My aim was to find a crystal among 9 crystals that contain indium with a formation energy of −0.874 eV/atom, allowing a deviation of 0.040 eV/atom. Each candidate was calculated separately with PBE in SIESTA 5.4.2.

I started from earlier calculations of the volume per atom, which I collected for all candidates in this table:

```
candidate   structure  volume per atom (Å³)
InCd2C           Cmcm                  21.4
AlGa5InSb7        R3m                  31.3
YScIn2N4           Cm                  13.2
InAlN2             Cm                  13.3
RbInTe2        I4/mcm                  38.1
YInN2          P4/mmm                  14.2
InAu2Pd          Pmmm                  18.0
InCd2P           Cmcm                  25.2
ScAl2InN4        P3m1                  13.0
```

Since earlier results for crystals that contain indium show that a larger volume per atom mostly means a higher formation energy, I used the volume per atom to decide where to look next.

The first candidate I calculated was InCd2C, and its formation energy came out as 0.808 eV/atom. This was too high, so I chose a crystal with a smaller volume per atom next: ScAl2InN4, whose volume per atom is 13.0 Å³. It gave −1.139 eV/atom. A straight line through the last two results puts the target at a volume per atom of about 14.1 Å³. Of the candidates left, YInN2 (14.2 Å³) comes nearest, and it gave −0.867 eV/atom. I took this crystal as the answer, having made three runs.